For HfTa2C3 (Immm), the aim is to locate the biaxial strain in the (001) plane at which the mean nearest-neighbour distance equals 2.198 Å within 0.001 Å. The runs below were done with LDA in GPAW 26.7.0. Calculations for this entry are available only at -1.5, -1, -0.5 and 0 %.

A first calculation at 0 % returns 2.217 Å.
The value so far is too high, and since stretching a crystal usually moves its atoms apart, the next setting to try is -1 %, which gives 2.207 Å.
A straight line through the last two runs reaches the target at about -1.90 %. The nearest available setting is -1.5 %, which gives 2.198 Å.
This meets the target of 2.198 Å within the tolerance, and the search is complete.